Searching among crystals of space group R3m that contain nitrogen for a given density

In this exercise we look among 11 crystals of space group R3m that contain nitrogen for one with a density of 4.8 g/cm³, within 0.2 g/cm³. The density is calculated for one candidate at a time with LDA in VASP. The mean atomic mass of every candidate is known in advance and is given in the following table.

| candidate | mean atomic mass (u) |
|---|---|
| HfTiCN | 63.09 |
| TiTaCN | 63.71 |
| TiNbCN | 41.70 |
| ZnSnN2 | 53.03 |
| Zr2Hf2Ti3N7 | 55.79 |
| AlBAsN | 31.68 |
| Hf2Mo2C3N | 74.87 |
| TiVCN | 31.21 |
| MgSiN2 | 20.10 |
| TiMoN | 52.61 |
| YSc2In2N5 | 47.85 |

Earlier results for crystals of space group R3m that contain nitrogen show that those with a higher mean atomic mass mostly have a higher density, and we use this to guide the choice of candidates.

The first candidate is TiMoN, and the calculation gives 7.4 g/cm³.

Too high. A crystal with a lower mean atomic mass should bring us closer, so we try AlBAsN with 31.68 u, which gives 4.3 g/cm³.

Too low. A crystal with a higher mean atomic mass should bring us closer, so we try TiNbCN with 41.70 u, which gives 6.9 g/cm³.

The results collected so far, read together with the rule behind the search, place the mean atomic mass of the wanted crystal between 31.68 u and 41.70 u. Since no candidate that remains untried has a mean atomic mass in that interval, the search stops here. The nearest value came from AlBAsN, which gave 4.3 g/cm³.